From 10 crystals of space group F-43m that contain tin, a crystal with a density of states near the Fermi level of 0.232 states/eV per atom, within 0.020 states/eV per atom, is to be found. Candidates are calculated singly with LDA in Quantum ESPRESSO 7.5. Prior to these calculations, the structures had been relaxed with PBEsol.

Known values of the mean atomic mass for all candidates are as follows.

| candidate | mean atomic mass (u) |
|---|---|
| NiCuAuSn | 109.48 |
| InNiCuSn | 88.94 |
| MnFeCoSn | 72.11 |
| NiCuAgSn | 87.20 |
| CoNiCuSn | 74.97 |
| CoCuAgSn | 87.26 |
| CuAgAuSn | 121.77 |
| CuAgPtSn | 121.30 |
| CuAgPdSn | 99.14 |
| NiCuPdSn | 86.84 |

Among crystals of space group F-43m that contain tin, a higher mean atomic mass has mostly been found together with a lower density of states near the Fermi level in earlier calculations, and the search is guided accordingly.

1. First, CuAgPdSn is calculated. Its density of states near the Fermi level is 0.326 states/eV per atom.
2. The result is too high. NiCuAuSn, whose mean atomic mass is higher at 109.48 u, follows and gives 0.469 states/eV per atom.
3. The value for NiCuAuSn departs from the target despite the rule of thumb, indicating that the mean atomic mass is not decisive by itself. The search proceeds. Since the value is too high, CuAgAuSn is calculated next for its higher mean atomic mass of 121.77 u. The result is 0.228 states/eV per atom.

This crystal is therefore the one that was sought, and the search ends.